We look for the share of Te replaced by Se that brings the maximum zone-centre vibration frequency of CdTe (zinc blende) to 154.12 cm⁻¹ (tolerance 0.60 cm⁻¹), calculating with MACE-MPA-0 in MACE 0.3.16. The choice is limited to 0, 25, 50, 75 and 100 %. Settings in between can't be run.

We start at 100 % and get 157.04 cm⁻¹.

We started at the end of the range, and the result came out too high. That leaves settings on one side only. Next is 75 %, which gives 154.07 cm⁻¹.

Good enough. The search is finished.

For exactly 154.12 cm⁻¹, interpolation between the runs gives roughly 75.4 %.